Screening of crystals that contain nitrogen for a target density

Among 12 crystals that contain nitrogen, we seek a crystal whose density equals 9.8 g/cm³ to within 0.3 g/cm³. Candidates are calculated one after the other with SevenNet-l3i5, using SevenNet. The table below gives the known mean atomic mass of every candidate.

<table>
<tr><th>candidate</th><th>mean atomic mass (u)</th></tr>
<tr><td>Zr2HfVN2 (Amm2)</td><td>73.32</td></tr>
<tr><td>ZrTaCN (P3m1)</td><td>74.55</td></tr>
<tr><td>TaNb2CN2 (Cm)</td><td>67.80</td></tr>
<tr><td>SiGeN2O (Cm)</td><td>28.95</td></tr>
<tr><td>YScAlN3 (P3m1)</td><td>33.81</td></tr>
<tr><td>LaN (rock salt)</td><td>76.46</td></tr>
<tr><td>Co3InN (Pm-3m)</td><td>61.13</td></tr>
<tr><td>CrN (I4/mmm)</td><td>33.00</td></tr>
<tr><td>Zr6HfTiN8 (P2/m)</td><td>55.36</td></tr>
<tr><td>Na4PNF2 (P3m1)</td><td>21.87</td></tr>
<tr><td>ZrWN2 (P-3m1)</td><td>75.77</td></tr>
<tr><td>HfNbN2 (P-6m2)</td><td>74.85</td></tr>
</table>

In earlier results for crystals that contain nitrogen, the mean atomic mass and the density mostly rise together, a higher mean atomic mass corresponding to a higher density. This trend directs the search.

1. For ZrWN2, the first candidate, the calculation gives 11.0 g/cm³.
2. The result exceeds the target. The next candidate is therefore TaNb2CN2, whose mean atomic mass is lower at 67.80 u. Its result is 10.0 g/cm³.

The crystal sought has thereby been found, after two runs in total.